# Searching among crystals of three elements for a crystal with a chosen transverse speed of sound

Target for this search: a transverse speed of sound of 2.439 km/s, within 0.090 km/s, among 13 crystals of three elements. Candidates are calculated in turn with MACE-MPA-0 in MACE 0.3.16.

The mean atomic mass is already known for each candidate and is listed below.

```
candidate	mean atomic mass (u)
Co5NiSi3 (Amm2)	48.6
CuAg2Sn (Pm)	99.5
Y4P2S3 (P-6m2)	57.1
TaNb3Sb4 (Pmm2)	118.3
Ni2CuIr (I4/mmm)	93.3
LaFe2As2 (I4/mmm)	80.1
MnAsS (Pnma)	54.0
LuYCu6 (R-3m)	80.6
AlPO4 (C222_1)	20.3
Ca4As2Se (P-6m2)	55.6
Al3InO6 (R3)	29.2
Mg4ZnS5 (C2/m)	32.3
LiTaRu2 (Heusler)	97.5
```

Guiding the choice is a rule from earlier results for crystals of three elements: as mean atomic mass rises, transverse speed of sound mostly falls.

For the first candidate, LuYCu6, the transverse speed of sound comes out at 1.902 km/s.

Since the result is too low, Y4P2S3 is chosen next for its lower mean atomic mass of 57.1 u, and it gives 2.576 km/s.

Since the result is too high, LaFe2As2 is chosen next for its higher mean atomic mass of 80.1 u, and it gives 2.380 km/s.

That matches 2.439 km/s closely enough, so the search stops after three runs.